Calculations with r2SCAN in the unnamed plane-wave code are used to find the volume per atom that brings the pressure of In (diamond) to -1.8 GPa, within 0.2 GPa. Calculations are available only at the following settings: 30.153, 31.801, 33.246, 34.691, 36.201, 37.582, 39.028 and 40.473 Å³.

The search begins at 37.582 Å³, with a result of -0.9 GPa.
The result is too high, and because a smaller volume means a higher pressure, the next setting is 40.473 Å³. It yields -2.3 GPa.
By a linear estimate, the target lies at about 39.4 Å³. The next run uses the nearest available setting, 39.028 Å³, and gives -1.7 GPa.
With this value inside the tolerance, the search is complete after three runs.